# Screening crystals that contain silicon by band gap

Target: a band gap of 0.72 eV, within 0.10 eV. Candidates: 13 crystals that contain silicon. I calculate them one by one with rSCAN, in VASP. The structures were relaxed beforehand with PBE.

The table gives the known mean atomic mass of every candidate.

| candidate | structure | mean atomic mass (u) |
|---|---|---|
| Si7Ge | R3m | 33.7 |
| HfIrSi2 | Pmma | 106.7 |
| TiSiO4 | P6_3mc | 23.3 |
| ZrHf2SiO8 | Pmm2 | 50.4 |
| In2SiO5 | Pnma | 42.2 |
| Si3Ge | Imm2 | 39.2 |
| SiSn | P3m1 | 73.4 |
| NiPd3Si2Ge2 | Pm | 72.4 |
| YAlSi | Cmcm | 48.0 |
| MoSi2 | I4/mmm | 50.7 |
| CeNi4Si | Cmmm | 67.2 |
| Y2Al2SiGe | Amm2 | 55.4 |
| SiGe | P3m1 | 50.4 |

Among crystals that contain silicon, a higher mean atomic mass has mostly gone with a smaller band gap in earlier results. This guides my choice.

1. I begin with YAlSi and get a band gap of 0.00 eV.
2. Below target. The next choice is Si3Ge, with a lower mean atomic mass of 39.2 u, giving 0.49 eV.
3. A straight line through the last two results puts the target at a mean atomic mass of about 35.1 u. Of those left, Si7Ge comes nearest, at 33.7 u. It gives 0.75 eV.

That is the crystal sought. I needed three runs to find it.